## Choosing biaxial strain in its plane to set the minimum direct gap of Ge2SeS (single layer)

At which biaxial strain in its plane does the minimum direct gap of Ge2SeS (single layer) reach 1.52 eV, within 0.01 eV? I answer this with PBE calculations in GPAW 26.7.0. Available settings: 0, +1.2, +2.4 and +4.8 %. Calculations at other settings are not possible.

The first run, at 0 %, gives 1.45 eV. My first run used the setting at one end of the range, and its result came out too low. That leaves only settings on one side, so I ran +2.4 % next, which gives 1.52 eV. This result lies within the tolerance of the target, and I stop after two runs.